### Searching among crystals of four elements for a crystal with a chosen density

Calculations at the MACE-MPA-0+D3(BJ) level in MACE are used here to find, one by one, which of 10 crystals of four elements has a density of 10.81 g/cm³, within 0.10 g/cm³. Below, each candidate is listed with its known mean atomic mass.

```
candidate    structure  mean atomic mass (u)
BaSrSb4O12        P2/m                 50.22
Sc2TaNbO8         Immm                 40.98
BiSbTe2S           R3m                123.60
Mg2SiSnN4          I-4                 31.43
La4Pt4Bi3Sb      P-43m                173.72
Bi3SbTe4Se2         Pm                141.70
Ba2BiSbO6        Fm-3m                 70.14
Sr2Ca2As2O        Cmm2                 60.18
WMo3Se4S4          R3m                 76.32
GaInP6O18           P1                 25.32
```

Earlier results for crystals of four elements show that those with a higher mean atomic mass mostly have a higher density. This guides the choice among the candidates. For the first candidate, Bi3SbTe4Se2, the density comes out at 7.45 g/cm³. Too low. Next is La4Pt4Bi3Sb, whose mean atomic mass of 173.72 u is higher, with a result of 10.86 g/cm³. With 10.86 g/cm³, La4Pt4Bi3Sb meets the target after two runs.